In search of the right strain along [001] under uniaxial stress: the density of AlGa3SbAs3 (Cm)

The aim here is to find the strain along [001] under uniaxial stress at which AlGa3SbAs3 (Cm) attains a density of 4.813 g/cm³, to within 0.004 g/cm³. The answer comes from calculations with PET-OMat-S, run in UPET. Calculations are available only at the following settings: -1.6, -0.8, 0, +0.8 and +1.6 %.

An initial run is made at 0 %, and it gives 4.792 g/cm³. It is well established that stretching a crystal usually lowers its density. As the current result was too low, the setting -1.6 % was the sensible next choice, and it returned 4.835 g/cm³. A straight line through the last two runs reaches the target at about -0.78 %. The nearest available setting is -0.8 %, which gives 4.814 g/cm³. The search is complete after three runs: at -0.8 % the value is 4.814 g/cm³, within the tolerance.